For HfN (rock salt), which pressure gives an electron–phonon coupling constant of 0.81, to within 0.01? Calculations with r2SCAN, run in the unnamed code, will tell us. Calculations can only be run at the following settings: 0, 5, 10 and 20 GPa.

The first calculation is made at 0 GPa and gives 0.97. At the extreme setting the value is too high. With no setting further out to try, the search has to continue on the opposite side, and 5 GPa is the next candidate. Its result is 0.91. From a straight line through the two most recent points, the target lies near 13.3 GPa. At 10 GPa, the nearest available setting, the result is 0.87. A straight line through the last two runs reaches the target at about 17.5 GPa. The nearest available setting is 20 GPa, which gives 0.81. That is within the tolerance, so the search finishes after four runs.